Among 13 crystals that contain aluminium, we looked for one with a volume per atom of 11.908 Å³, within 0.600 Å³. The volume per atom was calculated with rev-vdW-DF2 in CP2K, candidate by candidate. The mean atomic mass was already known for every candidate. It is listed below.

| candidate | mean atomic mass (u) |
|---|---|
| AlGaIn2As2P2 (Pm) | 67.27 |
| Al3GaInSb5 (Cm) | 87.43 |
| AlIn4N5 (R3m) | 55.63 |
| NbAl (I4_1/amd) | 59.94 |
| Sr2TaAlO6 (Fm-3m) | 47.92 |
| GaAl3N4 (Pm) | 25.84 |
| YAlGaN3 (P2_1) | 37.94 |
| YAl2In3N6 (Cm) | 47.61 |
| LuAl2 (cubic Laves) | 76.31 |
| Al3BN4 (P-43m) | 18.47 |
| Al2Ga3InN6 (P31m) | 38.50 |
| AlIr (CsCl type) | 109.60 |
| Al3In2B3N8 (Pm) | 28.44 |

The choice followed earlier results for crystals that contain aluminium. In these, the volume per atom was mostly larger where the mean atomic mass was higher.

1. The first candidate was Al3In2B3N8. Its volume per atom came out as 9.881 Å³.
2. Too low. The next candidate needed a higher mean atomic mass. Al2Ga3InN6 had 38.50 u and gave 11.978 Å³.

This was the crystal we were looking for. The search stopped.